We seek the biaxial strain in the (0001) plane that brings the volume per atom of B2AsP (P3m1) to 12.3 Å³, within 0.1 Å³, using SCAN calculations in GPAW 26.7.0. Given: calculations can be carried out at -2.4, -1.2, 0, +1.2 and +2.4 % and at no intermediate or further setting.

The first run is at -2.4 % and gives 12.0 Å³. The value is too low. Given that stretching a crystal usually gives it more volume, the appropriate next setting is 0 %. The run with 0 % gives 12.6 Å³. By a straight line through the last two points, the target lies at about -1.2 %. Next run at -1.2 %, the nearest possible setting, gives 12.3 Å³. That meets the target of 12.3 Å³ within the tolerance, so no further run is needed.